## Screening crystals of space group Pm by Young's modulus

This search looks for a Young's modulus of 208.2 GPa, within 8.0 GPa, among 16 crystals of space group Pm, calculating one candidate at a time with PET-OMat-S in UPET.

Earlier calculations give the formation energy of each candidate:

\begin{tabular}{lr}
\hline
candidate & formation energy (eV/atom) \\
\hline
Al6Sb4AsP & -0.242 \\
Ta2NbCN2 & -0.858 \\
Ga5InSb3P3 & -0.214 \\
CdHg5S6 & -0.209 \\
MnCoTe2S2 & -0.291 \\
Ti4Al4NiCu3 & -0.355 \\
Hf3MoSi4 & -0.652 \\
Hf2Ti5IrSi8 & -0.693 \\
YMgGaSnN4 & -0.639 \\
Pt3IrSi4 & -0.704 \\
Al2NiCu4Ag & -0.169 \\
CuAg3P4Se4 & -0.072 \\
Si7Ge8Sn & 0.048 \\
Al3As3N8 & -0.156 \\
Ge12SnC3 & 0.437 \\
Ni3Pd3SiGe2 & -0.454 \\
\hline
\end{tabular}

The choice draws on earlier results for crystals of space group Pm: there, a higher formation energy usually comes with a lower Young's modulus.

The first candidate is Al2NiCu4Ag, with a Young's modulus of 113.0 GPa. Since the result lies below the target, Ni3Pd3SiGe2 comes next, with a lower formation energy of -0.454 eV/atom. Its value is 125.0 GPa. Below the target. Next is Pt3IrSi4, whose formation energy is lower at -0.704 eV/atom, giving 206.0 GPa. This crystal is the one sought, and the search ends.